The question was which of 14 crystals that contain lead comes to a Debye temperature of 450.92 K, within 10.00 K. I calculated the Debye temperature one candidate at a time with PBEsol in VASP 6.6.1.

For every candidate the mean atomic mass was already available, as the table below shows.

| candidate | mean atomic mass (u) |
|---|---|
| SnPb3F8 (Pm-3m) | 74.4 |
| BaZr2PbO6 (Pmm2) | 62.3 |
| CdPbTeSe (R3m) | 131.5 |
| Sn3PbTe4 (Pm-3m) | 134.2 |
| Pb4Te3Se (P4/mmm) | 161.3 |
| TaPb2BiO6 (C2/m) | 90.0 |
| CaPbS2 (P4/mmm) | 77.8 |
| CaSnPbCl6 (P312) | 64.3 |
| ZnWPb2O6 (Fm-3m) | 76.0 |
| PbTiO3 (P4mm) | 60.6 |
| BaPbSe2 (P4/mmm) | 125.6 |
| Sr2ZrPbO6 (Fm-3m) | 57.0 |
| Hg3PbTe4 (Pm-3m) | 164.9 |
| SnPbO3 (R-3) | 74.8 |

Among crystals that contain lead, a higher mean atomic mass has mostly gone with a lower Debye temperature in earlier results, which helped decide which candidate to try.

I started with ZnWPb2O6, whose Debye temperature came out at 322.44 K. To bring the value up, the next candidate needed a lower mean atomic mass, so I took Sr2ZrPbO6 (57.0 u), which gave 449.90 K. That matches 450.92 K, so this crystal is the one the search was after.